## The biaxial strain in the (10-10) plane that gives Y2ScAlN4 (R-3m) a chosen mean nearest-neighbour distance

The aim is to find the biaxial strain in the (10-10) plane at which the mean nearest-neighbour distance of Y2ScAlN4 (R-3m) reaches 2.270 Å, within 0.001 Å. Calculations with PBE in the unnamed plane-wave code answer this. Only the settings 0, +0.5, +1 and +1.5 % were available for the runs.

We begin at 0 %. The result is 2.279 Å. Since the first setting lies at one end of the range, a result that is too high leaves only one side open. The search moves to +0.5 %. This run gives 2.270 Å. This is close enough to the target value of 2.270 Å. The search therefore ends.